Our task is to find, among 8 crystals that contain iridium, a crystal with a density of 9.564 g/cm³, within 0.300 g/cm³. Each candidate is calculated in turn with PET-OMat-S, using UPET 0.3.1. The table below lists the mean atomic mass of every candidate, which is known in advance.

| candidate | mean atomic mass (u) |
|---|---|
| CaIrO3 (Cmcm) | 56.06 |
| Pd2Ir (Cmmm) | 135.02 |
| Pt2Ir2SiGe3 (Pm) | 127.57 |
| AgIrWMo (Pmm2) | 144.97 |
| TaIrSi (Pnma) | 133.75 |
| Al7Co4Ir (Pmmm) | 51.40 |
| ZnRhIrGe (F-43m) | 108.28 |
| Ti3Ir3Si2Ge (P-62m) | 94.34 |

Since earlier results for crystals that contain iridium mostly pair a higher mean atomic mass with a higher density, we can use the mean atomic mass to steer the search among these candidates. For the first candidate, Pd2Ir, the density comes to 14.986 g/cm³. This is too high, so a crystal with a lower mean atomic mass is chosen next: Ti3Ir3Si2Ge, with a mean atomic mass of 94.34 u. It gives 10.438 g/cm³. Since the result is too high, CaIrO3 comes next. Its mean atomic mass of 56.06 u is lower. The calculation gives 8.002 g/cm³. So the search comes to an end without finding the crystal. If the guiding rule holds, its mean atomic mass ought to lie between 56.06 u and 94.34 u, and the results gathered so far agree with that, but no candidate we have not yet tried has a mean atomic mass in this range. The closest value we obtained was 10.438 g/cm³, for Ti3Ir3Si2Ge.